# Density of ZrTiSi2 (Pmn2_1) as a function of biaxial strain in the (001) plane

We want the biaxial strain in the (001) plane that brings the density of ZrTiSi2 (Pmn2_1) to 5.077 g/cm³. A deviation of up to 0.020 g/cm³ is accepted. The runs use PBE, in VASP. Bear in mind that the runs are limited to -4.5, -3, -1.5 and 0 %.

To begin, we take 0 %. This yields 4.957 g/cm³.

The result so far is too low. Physics gives a guide here: stretching a crystal usually lowers its density. Following it, we choose -3 % and obtain 5.183 g/cm³.

A straight line through the last two runs reaches the target at about -1.6 %. The nearest setting available is -1.5 %. It gives 5.069 g/cm³.

That lies within the tolerance. The search is complete after three runs.

All of these runs are collected in the following table. They appear in the order they were carried out.

| strain (%) | density (g/cm³) |
|---|---|
| 0 | 4.957 |
| -3 | 5.183 |
| -1.5 | 5.069 |